To find the pressure at which YInN2 (P-3m1) has a lattice parameter c of 16.224 Å, within 0.010 Å, a series of PBEsol calculations was run in VASP. Runs can be performed at 0, 2, 4, 6 and 8 GPa, and at no settings in between.

We start at 0 GPa, where the calculation yields 16.285 Å.

At this point the result is too high. It is known that pressure usually shortens the lattice parameters. This points the search toward 4 GPa, where the value is 16.162 Å.

A linear estimate from the last two results places the target near 2.0 GPa, so the next run is at 2 GPa, the closest available setting. It yields 16.222 Å.

Since this falls within the tolerance, the search is finished.